Target: maximum atomic spin moment of 1.848 μB, within 0.050 μB, among 9 films with (0001) faces that contain nickel. Method PBEsol, program VASP, one candidate per run. The table below lists the mean nearest-neighbour distance for each candidate, as obtained in earlier calculations.

```json
[
  {"candidate": "CoNi3(0001)", "crystal structure": "P6_3/mmc", "film": "8.0 Å", "mean nearest-neighbour distance (Å)": 2.410},
  {"candidate": "Ni(0001)", "crystal structure": "hcp", "film": "6.0 Å", "mean nearest-neighbour distance (Å)": 2.432},
  {"candidate": "NiPtIr(0001)", "crystal structure": "–", "film": "13 Å, Ir at the surface", "mean nearest-neighbour distance (Å)": 2.540},
  {"candidate": "Fe3Ni2(0001)", "crystal structure": "R-3m", "film": "4.0 Å", "mean nearest-neighbour distance (Å)": 2.308},
  {"candidate": "Co2Ni3(0001)", "crystal structure": "–", "film": "10 Å, Co at the surface", "mean nearest-neighbour distance (Å)": 2.417},
  {"candidate": "NiPtRh(0001)", "crystal structure": "–", "film": "13 Å, Rh at the surface", "mean nearest-neighbour distance (Å)": 2.536},
  {"candidate": "CoNiPt(0001)", "crystal structure": "–", "film": "12 Å, Pt at the surface", "mean nearest-neighbour distance (Å)": 2.432},
  {"candidate": "Ni3Au2(0001)", "crystal structure": "–", "film": "10 Å, Au at the surface", "mean nearest-neighbour distance (Å)": 2.443},
  {"candidate": "Ni2Cu(0001)", "crystal structure": "–", "film": "12 Å, Cu at the surface", "mean nearest-neighbour distance (Å)": 2.444}
]
```

The selection was guided by earlier results for films with (0001) faces that contain nickel, according to which those with a larger mean nearest-neighbour distance mostly have a smaller maximum atomic spin moment.

First run, NiPtIr(0001): maximum atomic spin moment 0.745 μB. Since the result is too low, Ni(0001) follows, its mean nearest-neighbour distance being smaller at 2.432 Å. It gives 0.697 μB. Contrary to expectation, Ni(0001) lies further from the target. So the mean nearest-neighbour distance alone does not decide the outcome, and the search goes on. Since the result is too low, Fe3Ni2(0001) follows, its mean nearest-neighbour distance being smaller at 2.308 Å. It gives 2.721 μB. This is too high, so a crystal with a larger mean nearest-neighbour distance is taken next: CoNi3(0001), with 2.410 Å. It gives 1.814 μB. This crystal is the one sought, and the search ends here.